Which of 14 crystals that contain aluminium has a Young's modulus of 322 GPa, within 10 GPa? The Young's modulus is computed one candidate at a time with PET-MAD-S 1.6+D3(BJ) in UPET 0.3.1. Earlier calculations give the formation energy of each candidate:

| candidate | structure | formation energy (eV/atom) |
|---|---|---|
| AlB3P2N2 | P2_1/m | -0.36 |
| Al4As3P | P-43m | -0.62 |
| ZnAlBS4 | I-4 | -0.98 |
| YAlGa2N4 | Pm | -1.08 |
| ScAlGa2Se6 | R3 | -0.94 |
| Al4SbAs2P | Cm | -0.49 |
| AlInAsP | P3m1 | -0.46 |
| Sc3AlIn2N6 | Cm | -1.35 |
| AlGa3In3P7 | R3m | -0.44 |
| Al2Ga2InAs5 | R3m | -0.47 |
| AlAgHg2Te4 | I-42m | -0.29 |
| AlIn7As2P6 | C2 | -0.40 |
| YScAlN3 | P3m1 | -1.82 |
| Al3Ga2In5As10 | Pm | -0.43 |

Among crystals that contain aluminium, those with a higher formation energy have mostly had a lower Young's modulus in earlier results. That guides which candidate to try. YAlGa2N4 goes first and gives a Young's modulus of 171 GPa. Fell short. Next, YScAlN3, whose formation energy is lower at -1.82 eV/atom, gives 317 GPa. This crystal fits, so the search stops.